### Adjusting biaxial strain in the (001) plane to reach a specified band gap in Hf3Si3N8 (C2)

The aim is to find the biaxial strain in the (001) plane at which Hf3Si3N8 (C2) has a band gap of 1.83 eV, within 0.01 eV. Each run is an AM05 calculation in SIESTA. Structure relaxation was done separately, with r2SCAN, before these calculations. No settings other than -0.5, 0, +0.5 and +1 % can be run.

Starting at +0.5 % gives 1.79 eV. This is below the target. One run does not show which way to go, so a second run is made at -0.5 %. It gives 1.70 eV. A straight line through the last two runs reaches the target at about +0.94 %. The nearest available setting is +1 %, which gives 1.83 eV. That meets the target of 1.83 eV. Search complete.